### Finding the biaxial strain in the (11-20) plane that gives Ga5In3Te3Se5 (P3m1) a wanted mean nearest-neighbour distance

At which biaxial strain in the (11-20) plane does the mean nearest-neighbour distance of Ga5In3Te3Se5 (P3m1) reach 2.5935 Å, within 0.0005 Å? This is answered with PBE+D3(BJ) calculations in VASP. The available settings are -0.8, 0, +0.8 and +1.6 %. Runs at other values are not possible.

A first calculation at 0 % gives 2.5900 Å. The value so far is too low. Since stretching a crystal usually moves its atoms apart, the next setting should lie on the side that corrects this, so the next run uses +0.8 %. It gives 2.5924 Å. The value came closer but is still short of the target, so we continue to +1.6 % and get 2.5951 Å. The search ends without a match. The target 2.5935 Å lies between the results for +0.8 % and +1.6 %, which are neighbouring settings, but neither result is within the tolerance. The closer one is +0.8 %, with 2.5924 Å. A straight line between the two results reaches the target at about +1.13 %.

All runs from this search are collected below in the order they were carried out.

| strain (%) | mean nearest-neighbour distance (Å) |
|---|---|
| 0 | 2.5900 |
| 0.8 | 2.5924 |
| 1.6 | 2.5951 |